Which of the crystals that contain oxygen has the band gap we want

The goal: among 11 crystals that contain oxygen, find a band gap of 3.96 eV. Within 0.09 eV is fine. The band gap comes from PBE+D2, run in ABINIT, candidate by candidate. The structures weren't relaxed with the same method. That was done beforehand with PBEsol. We don't have to calculate the mean atomic mass. It's already known for every candidate:

| candidate | mean atomic mass (u) |
|---|---|
| LiNbO3 (R-3c) | 29.6 |
| AlGaO3 (R3c) | 28.9 |
| AlGaO3 (Cm) | 28.9 |
| YAl2InO6 (R3) | 35.4 |
| Al2GaInO6 (R3) | 33.5 |
| YGa2InO6 (R3) | 43.9 |
| Ca5Se4O (I4/mmm) | 53.2 |
| YAlGaInO6 (R3) | 39.6 |
| SrLi2Nb2O7 (I4/mmm) | 33.3 |
| MgZnO2 (P3m1) | 30.4 |
| Si3GeO8 (Pmmm) | 23.7 |

In crystals that contain oxygen, earlier results link the two the other way round. A higher mean atomic mass mostly means a smaller band gap. We let that steer the choice.

We start with AlGaO3 (Cm). Its band gap comes out at 3.27 eV. Too low. So next we want a lower mean atomic mass. That's Si3GeO8, at 23.7 u. It gives 3.91 eV. This crystal fits. The search ends here.